This section searches 13 crystals that contain silver for a band gap of 1.210 eV, within 0.100 eV. Each candidate is calculated in turn with mTASK in VASP. Before these calculations, all structures were relaxed with HSE06. The following table gives the mean atomic mass of each candidate, known beforehand.

```
candidate    structure  mean atomic mass (u)
AlAgSe2          I-42d                 73.20
ScAgO2            R-3m                 46.21
CdCuAgSiTe4        I-4                102.79
Mg2GaAgS4        I-42m                 44.31
Ag2GeS3         Cmc2_1                 64.09
Ag2SO3          P2_1/c                 49.30
AgInTe2          I-42d                119.47
Ag2SiTe3        Cmc2_1                104.44
AlAgHg2S4        I-42m                 83.03
AlAgHg2Te4       I-42m                130.80
Mg2InAgS4        I-42m                 49.94
Ga2CuAgSe4         I-4                 78.34
AlCdAgHgTe4        I-4                119.78
```

Within crystals that contain silver, the band gap is mostly smaller where the mean atomic mass is higher. This rule from earlier results directs the search. AlAgHg2S4 is calculated first. It gives 1.608 eV. This result is too high. A crystal with a higher mean atomic mass is therefore next. This is CdCuAgSiTe4, with a mean atomic mass of 102.79 u. It gives 1.239 eV. The result matches the target of 1.210 eV within the tolerance. The search ends with this crystal.